Which of these 11 crystals that contain silicon reaches a density of 9.0 g/cm³, to within 0.4 g/cm³? Candidates were calculated one by one, PET-OMat-S in UPET 0.3.1.

The mean atomic mass of each candidate is already known:

```
candidate   structure  mean atomic mass (u)
IrSi             Pnma                 110.2
Mn2HgSi        P4/mmm                  84.6
CoPtSiGe         P2_1                  88.7
ZnSiCS            R3m                  34.4
NiPtSi2        P2_1/m                  77.5
SiGe3S8            C2                  41.9
PdPt5SiGe2       Amm2                 139.5
Li2MgSiGe2        R3m                  35.3
Si3Sn            Cmcm                  50.7
IrSi2        fluorite                  82.8
CoPt3Si4           Cm                  94.6
```

The choice is guided by earlier results for crystals that contain silicon, where a higher mean atomic mass mostly came with a higher density.

I started with IrSi. Result: 12.6 g/cm³.

Above target, so the next candidate has a lower mean atomic mass: IrSi2 at 82.8 u. It gives 8.8 g/cm³.

That is close enough to 9.0 g/cm³ to be within the tolerance, so this crystal is the one sought.